Crystals that contain niobium selected by mean nearest-neighbour distance

Which of 13 crystals that contain niobium has a mean nearest-neighbour distance of 2.73 Å, to within 0.03 Å? The mean nearest-neighbour distance is obtained candidate by candidate from PBEsol calculations in GPAW.

The following table gives the known mean atomic mass of every candidate.

| candidate | mean atomic mass (u) |
|---|---|
| TaNbRh6 (P4/mmm) | 111.41 |
| NbWMoSi6 (Fmm2) | 60.13 |
| LiNbO3 (P4mm) | 29.57 |
| TaNb2CN2 (I4mm) | 67.80 |
| TaNbO4 (P2_1/c) | 56.31 |
| Ti2TaNbB8 (Pmmm) | 38.01 |
| HfTaNb2Si8 (Imm2) | 64.16 |
| ZrNb3N4 (I4/mmm) | 53.25 |
| Nb2FeRu (P4/mmm) | 85.68 |
| NbInS4 (R-3m) | 55.99 |
| TiNbAl4Ni2 (Pmm2) | 45.76 |
| NbMo2Si5Ge (Cm) | 55.32 |
| Ti2NbVSi4 (Pmmm) | 43.99 |

In earlier work on crystals that contain niobium, crystals with a higher mean atomic mass were mostly found to have a larger mean nearest-neighbour distance. The search uses this tendency to select candidates.

1. The first candidate is TiNbAl4Ni2, with a mean nearest-neighbour distance of 2.54 Å.
2. Since the result is too low, TaNbO4 is chosen next for its higher mean atomic mass (56.31 u). Its calculation yields 2.01 Å.
3. With TaNbO4, the result moves away from the target, which shows that the mean atomic mass is not all that counts. The search is continued. A result below the target calls for a crystal with a higher mean atomic mass. The next candidate, TaNbRh6 (111.41 u), gives 2.72 Å.

With its result inside the tolerance, this crystal is the one sought, and no further candidates are examined.